## Identifying a crystal with a given electronic permittivity among crystals of three elements

We sought to identify which of 8 crystals of three elements has an electronic permittivity of 5.58, to within 0.20, by calculating the electronic permittivity of one candidate at a time with PBE+D4 in VASP 6.6.1. Structural relaxation had been performed separately, using PBE, before the properties were calculated.

The band gap of each candidate, as obtained in earlier calculations, appears in the table below.

| candidate | structure | band gap (eV) |
|---|---|---|
| H4NF | P6_3mc | 5.9 |
| Be4SeS3 | P-43m | 2.7 |
| SrClF | P4/nmm | 5.9 |
| CaMgH4 | P2_1/m | 2.4 |
| Be4Se3S | P-43m | 2.6 |
| AsH4F | P6_3mc | 4.9 |
| Be2SeS | P-4m2 | 2.5 |
| BaClF | P4/nmm | 5.4 |

Among crystals of three elements, earlier results show that a larger band gap generally goes with a lower electronic permittivity. This trend guided the choice of candidates.

The initial candidate was BaClF, whose electronic permittivity came out at 2.92.

With the result below the target, the search moved to Be4SeS3, whose band gap is smaller at 2.7 eV, and obtained 5.46.

As the value lies within the tolerance, this is the crystal sought, found after two runs.